A prescribed uniaxial stress for MoC (WC type) and the strain along [1-100] under uniaxial stress required to reach it

For MoC (WC type), the strain along [1-100] under uniaxial stress is sought at which the uniaxial stress amounts to -6.434 GPa, with a tolerance of 1.000 GPa. Calculations with LDA in CP2K 2026.2 serve to find it. The settings open to calculation are restricted to -2, -1, +1 and +2 %.

The starting point is +2 %, for which 11.663 GPa is found. The value obtained so far is too high. Since more stretching needs more tensile stress, the next run is made at +1 %, which gives 5.989 GPa. If the last two runs are joined by a straight line, the target is reached at about -1.2 %. The nearest setting that can be used is -1 %, where the value is -6.221 GPa. The tolerance is thereby met, and no further runs are needed.